Finding the pressure that sets the mean nearest-neighbour distance of K2Br3 (R-3c)

For K2Br3 (R-3c), we search for the pressure that gives a mean nearest-neighbour distance of 2.941 Å within 0.010 Å. The runs use r2SCAN in the unnamed plane-wave code. Calculations are available only at 0, 2, 4, 6 and 8 GPa.

The first run, at 4 GPa, gives 3.075 Å.

Because pressure usually brings the atoms closer together, a result that is too high points to 8 GPa. That setting gives 2.937 Å. The target is reached within the tolerance. In total, two runs were made.